Search among films with (11-20) faces that contain selenium for a given ionisation energy

The question is which of 11 films with (11-20) faces that contain selenium reaches an ionisation energy of 5.29 eV, with a tolerance of 0.04 eV. Candidates are calculated individually with PBEsol in the unnamed code.

For each candidate, the mean nearest-neighbour distance from earlier calculations is given below.

| candidate | crystal structure | film | mean nearest-neighbour distance (Å) |
|---|---|---|---|
| Zn2Cd2SeS3(11-20) | R3m | 6.0 Å | 2.362 |
| Zn2BeTeSe2(11-20) | P3m1 | 4.0 Å | 2.290 |
| NaAuSe(11-20) | P6_3/mmc | 4.4 Å | 2.565 |
| MgZnSe2(11-20) | R3m | 8.2 Å | 2.432 |
| LiGdSe2(11-20) | R-3m | 4.1 Å | 2.553 |
| ZnInAsSe(11-20) | R3m | 8.3 Å | 2.468 |
| Zn2Cd3Se2S3(11-20) | R3m | 6.1 Å | 2.392 |
| CdHg4Te4Se(11-20) | R3m | 6.8 Å | 2.724 |
| ZnHgTeSe(11-20) | R3m | 6.5 Å | 2.498 |
| Zn4Se3S(11-20) | R3m | 9.8 Å | 2.356 |
| ZnSnTeSe(11-20) | R3m | 10.2 Å | 2.549 |

The candidates are films with (11-20) faces that contain selenium. For such films with (11-20) faces that contain selenium, earlier results link a larger mean nearest-neighbour distance with a lower ionisation energy in most cases. The choice relies on this link. The first calculation, for Zn2BeTeSe2(11-20), yields an ionisation energy of 5.77 eV. The value exceeds the target, so the search moves to a larger mean nearest-neighbour distance. Zn2Cd3Se2S3(11-20), at 2.392 Å, gives 5.80 eV. For Zn2Cd3Se2S3(11-20), the result departs from the rule of thumb and moves away from the target. Factors besides mean nearest-neighbour distance play a role here. The search proceeds. To bring the value down, ZnHgTeSe(11-20) is calculated next, with a larger mean nearest-neighbour distance of 2.498 Å. It yields 5.28 eV. With this result the target of 5.29 eV is met, and the search stops after three runs.